The goal is a density of 8.28 g/cm³ for PtS2 (CdI2 type), within 0.01 g/cm³, by adjusting the biaxial strain in the (0001) plane. The runs below were done with PBE+D3(BJ) in GPAW. Of all the settings one might want, only -1, 0, +1 and +2 % can actually be computed.

Starting at 0 %, the calculation gives 8.32 g/cm³. The value so far is too high. Since stretching a crystal usually lowers its density, the next setting to try is +2 %, which gives 8.24 g/cm³. Fitting a straight line to the last two runs gives roughly +1.0 %. Taking the nearest available setting, +1 %, the result is 8.29 g/cm³. That counts as a match for the target, and the search is finished after three runs.